We sought the pressure at which the minimum optical phonon frequency of Al3As2P (Imm2) reached 86.6 cm⁻¹ to within 0.5 cm⁻¹, using PBEsol calculations in VASP 6.6.1. Only the settings 0, 1.5, 3 and 6 GPa were accessible to the calculations.

We started at 6 GPa, which gave 81.4 cm⁻¹.

With the first run at one end of the range and its value too low, the remaining settings all lay on one side. We ran 1.5 GPa next and obtained 89.5 cm⁻¹.

From a straight line through the last two points, the target lay at about 3.1 GPa. The run at 3 GPa, the nearest setting, gave 86.8 cm⁻¹.

This was within the tolerance, and the search ended after three runs.